Here is the search for a minimum direct gap of 4.85 eV, within 0.09 eV, among 14 crystals of space group I-4m2. Each candidate was calculated in turn with PBEsol in VASP 6.6.1.

The table below collects the formation energy of the candidates from earlier calculations.

```
candidate	formation energy (eV/atom)
CaLiAgS2	-0.6850
Mg3SeS2	-1.3411
BaCaCu4O4	-1.3768
Al2InSbAs2	-0.2267
MgScS2I	-1.3917
YAlGa2N4	-0.7206
ZrHfSiGeO8	-2.9584
Al3Ga2SbAs4	-0.2966
Al2InN3	-0.9553
Mg3Hg2Te5	-0.5417
Al3Ga2In2As7	-0.3180
AlGa4SbAs4	-0.2775
KScAg4O4	-0.9357
Mg2Zn3SeS4	-0.9957
```

Earlier results for crystals of space group I-4m2 show that those with a higher formation energy mostly have a smaller minimum direct gap, so I used that to guide the choice. Starting with Al3Ga2SbAs4, I got a minimum direct gap of 0.84 eV. With the result too low, ZrHfSiGeO8 came next because of its lower formation energy (-2.9584 eV/atom). It gave 4.83 eV. Since this is within the tolerance, this crystal is the answer, found after two runs.